Which of 14 crystals that contain silicon has an effective hole mass of 1.363 mₑ, within 0.090 mₑ? The effective hole mass is calculated with PBEsol in GPAW with local orbitals, one candidate at a time.

The band gap of each candidate is known from earlier calculations and is listed below.

```
candidate    structure  band gap (eV)
SiGeO4            C2/c           4.10
SnSiO4          C222_1           2.96
HfSi2GeO8         C2/m           3.05
Si2GeSnO8         Imm2           2.36
Hf2SiSnO8         Pmmm           2.00
Si2GeSnO8         C2/m           2.30
ZnSiSbP     I2_12_12_1           0.40
Hf2SiSnO8           Pm           2.57
SiGeSnN4        P2_1/m           1.74
Hf2SiSnO8         Pmmn           2.56
Si5Ge3              Cm           0.44
ScInSiGeO7          P1           3.25
Si3Ge2SnN8          Pm           2.55
TiSiO4            Cmmm           0.92
```

Earlier results for crystals that contain silicon show that those with a larger band gap mostly have a larger effective hole mass. This guides the choice of candidates.

The calculation for SiGeO4, the first candidate, gives an effective hole mass of 1.877 mₑ.

The result is above the target. The next candidate should have a smaller band gap, and ScInSiGeO7 (band gap 3.25 eV) gives 2.116 mₑ.

The result for ScInSiGeO7 moved away from the target, contrary to the rule of thumb. The band gap is therefore not all that determines the result. The search continues. A candidate with a smaller band gap should bring the value down. The next one is Si2GeSnO8 (C2/m), whose band gap is 2.30 eV, and it gives 1.314 mₑ.

This crystal is the one sought, and the search ends.